### The work function of films with (11-20) faces that contain tellurium and the search for a target value

Which of 11 films with (11-20) faces that contain tellurium has a work function of 4.71 eV, within 0.02 eV? To find out, the work function is calculated with PBEsol in VASP for one candidate at a time. For each candidate, the mean nearest-neighbour distance is already known from earlier calculations, and we list it below.

| candidate | crystal structure | film | mean nearest-neighbour distance (Å) |
|---|---|---|---|
| In3TeSeS(11-20) | P3m1 | 4.1 Å | 2.68 |
| MnCrTe2(11-20) | P-3m1 | 4.1 Å | 2.67 |
| Bi4Te2Se(11-20) | R-3m | 4.4 Å | 2.89 |
| Cd2SnTeSe2(11-20) | P-3m1 | 8.3 Å | 2.71 |
| NiTe2(11-20) | CdI2 type | 9.6 Å | 2.47 |
| PdTeSe(11-20) | P3m1 | 9.8 Å | 2.50 |
| NiTe(11-20) | NiAs type | 6.0 Å | 2.51 |
| GaIn2Te2Se(11-20) | P3m1 | 8.4 Å | 2.74 |
| Cr2SbTe(11-20) | P-6m2 | 4.0 Å | 2.65 |
| Ni2TeSe(11-20) | – | 8 Å, Se at the surface | 2.44 |
| Pt2Te2SeS(11-20) | P3m1 | 7.8 Å | 2.47 |

The search is guided by a trend seen in earlier results for films with (11-20) faces that contain tellurium, namely that those with a larger mean nearest-neighbour distance mostly have a smaller work function.

Our first calculation is for Cr2SbTe(11-20), and the result is 4.56 eV. Since the value is too low, we choose NiTe(11-20), which has a smaller mean nearest-neighbour distance of 2.51 Å. The calculation yields 4.71 eV. With this value inside the tolerance, the search is complete after two runs, and this crystal is the one sought.